The question for this entry: which of 12 films that contain phosphorus has an electron affinity of 3.64 eV, within 0.05 eV? We calculate the electron affinity with PBE+D3(BJ) in CP2K 2026.2, one candidate at a time. The crystal structures were relaxed beforehand with PBEsol, not with the method used for these values.

From earlier calculations we already know the band gap of every candidate. Here they are:

| candidate | crystal structure | film | band gap (eV) |
|---|---|---|---|
| AlInP2(010) | Cm | 4.0 Å | 2.143 |
| GaInSbP(11-20) | R3m | 4.2 Å | 1.519 |
| Al2PN(11-20) | R3m | 5.2 Å | 0.798 |
| Ga3AsP2(010) | Cm | 17.5 Å | 1.010 |
| Al3P2N(11-20) | P3m1 | 5.4 Å | 0.734 |
| AlGaInP3(010) | Imm2 | 5.9 Å | 0.407 |
| Al4InP5(11-20) | R3m | 7.8 Å | 1.406 |
| GaP(110) | zinc blende | 5.8 Å | 0.364 |
| AlGa2P3(100) | I-4m2 | 7.7 Å | 1.260 |
| Al3AsP2(11-20) | P3m1 | 9.8 Å | 0.891 |
| In5SbAs3P(11-20) | R3m | 8.7 Å | 0.899 |
| Ga2InAs2P(11-20) | P3m1 | 6.1 Å | 0.394 |

For films that contain phosphorus, earlier results show an electron affinity that is mostly smaller where the band gap is larger. We let this guide which candidate to try. Our first calculation is for GaP(110): 5.02 eV. The result is above the target. We move to a larger band gap and pick AlInP2(010) (2.143 eV), which gives 3.69 eV. That is within the tolerance, so this is the crystal we were looking for.